# Searching crystals that contain indium for a target band gap

Among 11 crystals that contain indium, one is sought whose band gap is 3.57 eV within 0.07 eV. Calculations with r2SCAN+D3(BJ) in VASP 6.6.1 are run on one candidate after another. Relaxation of the structures was done separately, with PBEsol. The candidates and their known mean atomic mass are as follows.

```
candidate	structure	mean atomic mass (u)
In2Si2O7	C2/m	36
AlGaIn2As2P2	C2	67
Ga2In4Sb3As3	Cm	99
GaInSbN	Pmm2	80
InN	zinc blende	64
Al4GaIn5Sb10	Pm	98
In2PN	R-3m	69
GaInSb2	R3m	107
Ga3In2As5	R3m	81
AlGaInAs3	Pmm2	73
AlInAsP	P3m1	62
```

We can use a trend seen before in crystals that contain indium: a higher mean atomic mass mostly comes with a smaller band gap. It points to the next candidate.

For AlGaInAs3, the first candidate, the calculation gives 0.98 eV.

The value falls short, so we pick In2Si2O7, with a lower mean atomic mass of 36 u. Its result is 3.57 eV.

Found it after two runs. The search ends.